Which of 12 crystals that contain vanadium has a formation energy of -0.8240 eV/atom, to within 0.0300 eV/atom? To answer this, the formation energy is calculated for individual candidates in turn, using RPA@r2SCAN in VASP 6.6.1. Structural relaxation was carried out in advance with r2SCAN, not with the method used for the values reported here.

Known values of the mean atomic mass for the candidates are as follows.

| candidate | mean atomic mass (u) |
|---|---|
| VB (Cmcm) | 30.9 |
| TaV2N3 (R32) | 54.1 |
| VRu (CsCl type) | 76.0 |
| VB2 (P6/mmm) | 24.2 |
| VMo (Cmmm) | 73.4 |
| V4C3O (R-3m) | 32.0 |
| VIr3 (Cu3Au type) | 156.9 |
| TiVIrMo (F-43m) | 96.7 |
| VCrB2 (Amm2) | 31.1 |
| TiVB2 (C2/m) | 30.1 |
| V2In (I4/mmm) | 72.2 |
| V2FeW (Heusler) | 85.4 |

Earlier results for crystals that contain vanadium show that those with a higher mean atomic mass mostly have a higher formation energy. This guides the choice of the next candidate. The search begins with VIr3. Its formation energy is calculated as -0.5312 eV/atom. To lower the result, the next crystal has a lower mean atomic mass: TiVIrMo, at 96.7 u. Its calculation gives -0.5481 eV/atom. Since the result exceeds the target, the next candidate should have a lower mean atomic mass. This is VMo (73.4 u), which gives -0.0772 eV/atom. The result for VMo moved away from the target, contrary to the rule of thumb. This indicates that the mean atomic mass is not the sole factor. The search continues. With the result too high, a candidate with a lower mean atomic mass is selected, namely TiVB2 at 30.1 u. It yields -0.8294 eV/atom. This is the crystal that was sought, and the search ends.